### Finding a target change in volume per atom among point defects in crystals that contain cadmium

Among 11 point defects in crystals that contain cadmium, we look for one whose change in volume per atom equals 4.11 %, within 0.30 %, calculating one candidate after another with rSCAN in VASP. The following table lists the distance to the site's neighbours for each candidate, taken from earlier calculations.

| candidate | crystal structure | defect | mean distance to neighbours (Å) |
|---|---|---|---|
| Cd3HgTe3S | P3m1 | 16.7% P | 2.583 |
| CdS | R3m | 14.3% N | 2.355 |
| ZnCdTe2 | P3m1 | 25% As | 2.601 |
| MgZn3Cd2O6 | P3m1 | Ag-doped, cell of 36 atoms | 2.239 |
| Cd | hcp | 6.25% Al | 2.943 |
| NaCdSb | Pnma | 25% Te | 3.249 |
| CdAg | CsCl type | 25% Li | 2.889 |
| CdSe | wurtzite | S-doped, cell of 36 atoms | 2.565 |
| MgCd6Te6Se | Cm | 16.7% In | 2.834 |
| Cd6SnSb | P4/mmm | 16.7% Pb | 3.278 |
| Cd4Te3Se | P-43m | I-doped, cell of 32 atoms | 3.115 |

The choice follows a trend in earlier results for point defects in crystals that contain cadmium: where the distance to the site's neighbours is larger, the change in volume per atom is mostly larger as well.

The first candidate is CdAg with 25% Li, with a change in volume per atom of -1.17 %. This is too low, so the next candidate has a larger distance to the site's neighbours: Cd6SnSb with 16.7% Pb, at 3.278 Å. It gives 3.97 %. The search therefore ends with this crystal as the one sought.